The aim is to find, among 8 crystals of space group P31m that contain nitrogen, one whose transverse speed of sound equals 7.626 km/s within 0.090 km/s. Candidates are calculated one at a time with PBE, using the unnamed code.

The following table lists the mean nearest-neighbour distance of the candidates, taken from earlier calculations.

| candidate | mean nearest-neighbour distance (Å) |
|---|---|
| Al5GaN6 | 1.9074 |
| AlIn5N6 | 2.0625 |
| Ga6PN5 | 2.0057 |
| Al5InN6 | 1.9204 |
| B6P5N | 1.8048 |
| ScAl2In3N6 | 1.9989 |
| Al6As3P2N | 2.2149 |
| Ga6P5N | 2.2121 |

For crystals of space group P31m that contain nitrogen, earlier results indicate that the transverse speed of sound is mostly lower where the mean nearest-neighbour distance is larger. This trend guides the search.

As the first candidate, ScAl2In3N6 has a transverse speed of sound of 3.498 km/s. The value is too low. We therefore turn to B6P5N, whose mean nearest-neighbour distance is smaller at 1.8048 Å, and obtain 7.606 km/s. It is the crystal that was looked for, and the search ends here.